Using PBE0@PBE in GPAW 26.7.0, runs on SnPbO2 (single layer) are made at several values of biaxial strain in its plane until the electron affinity comes to 1.752 eV, within 0.020 eV. The crystal structures were relaxed beforehand with PBE. Calculations could be carried out only at the following settings: 0, +0.8, +1.6 and +3.2 %.

A first calculation was made at 0 %. It gave 1.631 eV. Since the first run already sat at the end of the range and fell short of the target, the only settings left to test are on the opposite side. Setting +1.6 % was taken next and gave 1.717 eV. Since the last step did not go far enough, +3.2 % was tried next. The result was 1.795 eV. The target of 1.752 eV is bracketed by the results for +1.6 % and +3.2 %, which are neighbours among the available settings. Both miss the tolerance, so no setting is accepted. The result for +1.6 % is the closest, at 1.717 eV. By linear interpolation the target would be reached at about +2.32 %.

For reference, all runs are collected in the following table in chronological order.

```
strain (%),electron affinity (eV)
0,1.631
1.6,1.717
3.2,1.795
```